At which biaxial strain in the (10-10) plane the mean nearest-neighbour distance of TaMn2 (P6_3/mmc) reaches 2.456 Å, within 0.003 Å, is determined below by a series of PBEsol calculations in VASP. The available runs are restricted to the settings -3, -2, -1 and 0 %.

Starting at −2 %, the calculation returns 2.437 Å. As the current value is too low and stretching a crystal usually moves its atoms apart, the search moves to 0 %. The result there is 2.476 Å.

Drawing a straight line through the two most recent results gives about −1.0 % for the target. The run at −1 %, the nearest available setting, gives 2.457 Å. With this result the target of 2.456 Å is met within the tolerance, and the search ends.